# Target volume per atom for Mo (bcc): a search over the pressure

To find the pressure for which the volume per atom of Mo (bcc) is 15.511 Å³ (within 0.030 Å³), I ran a series of spline MEAM calculations in LAMMPS. Only 0, 3, 6, 9 and 12 GPa can be used as settings.

A first run at 0 GPa results in 15.889 Å³. At this point the result was too high. It is known that pressure lowers the volume per atom, so the next run used 3 GPa and gave 15.696 Å³. Drawing a straight line through the two most recent results puts the target at roughly 5.9 GPa. The nearest setting I can use is 6 GPa. It gives 15.521 Å³. This is within the tolerance of the target, so I stopped the search here.